Which of 11 crystals of space group P2 comes to a density of 2.30 g/cm³, give or take 0.10 g/cm³? To find out, MACE-MPA-0+D3(BJ) calculations in MACE are run for one candidate at a time.

The candidates are listed below together with their known mean atomic mass.

| candidate | mean atomic mass (u) |
|---|---|
| SiGeO4 | 27.45 |
| Lu2TaNbO8 | 62.65 |
| AlGa5SbAs5 | 72.66 |
| ZrTiSn2S8 | 52.75 |
| ZrHfBr4Cl4 | 73.11 |
| TiSiO4 | 23.32 |
| In8As5P3 | 86.63 |
| SnSiO4 | 35.13 |
| Hg4TeSO8 | 77.86 |
| Y2TaNbO8 | 48.30 |
| HfSiO4 | 45.10 |

Among crystals of space group P2, a higher mean atomic mass has generally gone together with a higher density in earlier results, which helps to decide which candidate to try. Starting with SnSiO4, the calculation gives 4.17 g/cm³. As the result is too high, the search moves to a lower mean atomic mass and takes TiSiO4 (23.32 u), which comes out at 2.32 g/cm³. The result lies within the allowed deviation from the target, and this crystal ends the search.